This work finds, by rigid-ion Morse calculations with LAMMPS, the strain along [001] under uniaxial stress for which the density of SnO2 (I4_1/amd) equals 6.237 g/cm³ to within 0.005 g/cm³. The accessible settings are limited to 0, +1, +2 and +3 %.

We start at 0 % and obtain 6.307 g/cm³.

The value so far is too high. Since stretching a crystal usually lowers its density, the next run uses +1 % and gives 6.272 g/cm³.

Linear estimation from the last two points suggests about +2.0 %, so +2 % is run next, yielding 6.239 g/cm³.

This value is within the tolerance, and the search stops here after three runs.